Among 10 crystals of space group I4/mmm, I searched for the one whose density is 6.1 g/cm³, with a tolerance of 0.2 g/cm³. I calculated the density for each candidate in turn using PBE+D3(BJ) in VASP 6.6.1. For every candidate the mean atomic mass was known beforehand, as shown in the table.

```
candidate    mean atomic mass (u)
Hf2Te2C                     124.8
Na2HgO2                      55.7
TaAs2                       110.3
Li4I2O                       42.5
MoN                          55.0
NaCuO                        34.2
CaHg2Sb2                    137.0
CaHg2P2                     100.6
Ga2Cd3Cl2O5                  52.3
CaHg2As2                    118.2
```

For crystals of space group I4/mmm, earlier results suggest that the density is mostly higher when the mean atomic mass is higher. I used this rule to pick candidates.

The first candidate I calculated was CaHg2P2, and its density came out as 7.5 g/cm³.

Since the result was above the target, I moved to a lower mean atomic mass and tried Na2HgO2 (55.7 u), which gave 6.0 g/cm³.

This crystal matches the target of 6.1 g/cm³ within the tolerance, which ended my search.